Finding the biaxial strain in the (0001) plane that gives VN (wurtzite) the wanted volume per atom

Our question is this: which biaxial strain in the (0001) plane brings the volume per atom of VN (wurtzite) to 10.81 Å³, to within 0.01 Å³? To find out, we run calculations with PET-MAD-S 1.6 in UPET 0.3.1. Only the settings 0, +0.5, +1 and +1.5 % can be used for the runs, so we have to pick from this list.

The calculation at +1 % comes first and gives 10.76 Å³. The current result is too low. We can use what we know, namely that stretching a crystal usually gives it more volume, to pick +1.5 % as the next setting. It gives 10.81 Å³. This result is within the tolerance, and we are done after two runs.